Crystals that contain lanthanum: selection by elastic constant C11

The task is to find which of 10 crystals that contain lanthanum has an elastic constant C11 of 196 GPa, within 7 GPa. Single-candidate runs with PBEsol in the unnamed plane-wave code are used. Earlier calculations give the following values of the formation energy for the candidates.

```
candidate   structure  formation energy (eV/atom)
LaAl2BiO6       P-3m1                      −2.541
CaLa2MnO6         R-3                      −2.941
LaCrSbO        P4/nmm                      −1.557
LaSe        rock salt                      −2.029
KLaMoO4        P4/nmm                      −2.425
LaGaRu         P4/nmm                      −0.513
LaSc2RuO6          R3                      −2.751
La2TiPbO6         R-3                      −2.851
Ca3La3CdPb       R-3m                      −0.224
LaLu          WC type                       0.085
```

For crystals that contain lanthanum, earlier results indicate that the elastic constant C11 is mostly lower when the formation energy is higher. This is used to select candidates. First, LaGaRu is calculated, giving 151 GPa. Since the result falls short of the target, the search turns to LaCrSbO, whose formation energy is lower, at −1.557 eV/atom. Its result is 147 GPa. With LaCrSbO the result moved away from the target. The dependence on formation energy is only approximate, and further candidates are tried. Since the result falls short of the target, the search turns to KLaMoO4, whose formation energy is lower, at −2.425 eV/atom. Its result is 204 GPa. The value is above the target. The next candidate, LaSe, has a higher formation energy (−2.029 eV/atom) and gives 195 GPa. With a deviation from 196 GPa inside the tolerance, this crystal is the one sought.